At what strain along [001] under uniaxial stress does the band gap of B8SbAsP6 (Amm2) reach 1.63 eV, within 0.03 eV? Calculations with DD-RSH-CAM in VASP answer this. The structures were relaxed beforehand with HSE06. The choice of setting is limited to -3.6, -2.4, -1.2 and 0 %.

We start at 0 % and get 1.72 eV.

The value from the first run is too high. That run used an extreme setting, so every remaining setting lies on one side. We try -1.2 % next and get 1.63 eV. This meets the target, 1.63 eV, within the tolerance. The search took two runs.